Out of 11 films that contain cobalt, I looked for one with a density of states near the Fermi level of 1.134 states/eV per atom, within 0.020 states/eV per atom. Each candidate was calculated in turn using PBE in VASP. The mean nearest-neighbour distance of each candidate is already known from earlier calculations and is listed in the table below.

| candidate | crystal structure | film | mean nearest-neighbour distance (Å) |
|---|---|---|---|
| CoAg(11-20) | R-3m | 8.1 Å | 2.51 |
| CoAgSi2(010) | Pmn2_1 | 6.5 Å | 2.36 |
| CoMoSi(110) | half-Heusler | 5.9 Å | 2.33 |
| CoNiSiGe(010) | Pmc2_1 | 5.9 Å | 2.27 |
| In4CoAu(11-20) | R-3m | 4.5 Å | 2.66 |
| Fe2CoAu(110) | Pmmm | 6.5 Å | 2.44 |
| FeCo2Pd(110) | P4mm | 5.6 Å | 2.45 |
| CoPt(101) | P4/mmm | 13.1 Å | 2.59 |
| Ti2Al3Co5(110) | – | 10 Å, Ti at the surface | 2.45 |
| Fe2Co2Ni(001) | C2/m | 5.5 Å | 2.45 |
| Al2CoPt2(010) | Imm2 | 3.7 Å | 2.42 |

Among films that contain cobalt, previous results show that the density of states near the Fermi level is mostly higher where the mean nearest-neighbour distance is larger, so the choice was guided by the mean nearest-neighbour distance. First, CoMoSi(110) was calculated, and the result is 0.622 states/eV per atom. The result falls short of the target, so CoAg(11-20) was chosen for its larger mean nearest-neighbour distance (2.51 Å). It gives 1.132 states/eV per atom. The result is within the tolerance of the target, which means this is the crystal being looked for. The search took two runs.